At which pressure does Zr3TiSe2O6 (Pm) reach a density of 5.806 g/cm³, within 0.030 g/cm³? We determine this by r2SCAN calculations with VASP. Each run must use one of the settings 0, 3, 6 and 12 GPa. Other settings are not available.

We start at 0 GPa and obtain 5.247 g/cm³.

Known from physics: pressure raises the density. With the current value too low, the search moves to 3 GPa and obtains 5.412 g/cm³.

A straight line through the last two runs reaches the target at about 10.2 GPa. The nearest available setting is 12 GPa, which gives 5.826 g/cm³.

The target is reached within the tolerance after three runs, and the search is complete.